### Search over biaxial strain in the (001) plane for a specified strain normal to the plane of CdF2 (fluorite)

This memo sets out a search for the biaxial strain in the (001) plane giving CdF2 (fluorite) a strain normal to the plane of -1.2 % within 0.1 %, using PBEsol calculations in Quantum ESPRESSO. Only the settings -1.6, -0.8, +0.8 and +1.6 % are available for calculation.

Starting at +0.8 %, the value obtained is -0.6 %. The result stands too high, and a crystal that is stretched in a plane usually gets thinner across it. On that basis +1.6 % is chosen next and gives -1.2 %. This is within tolerance of the target, so the search ends after two runs.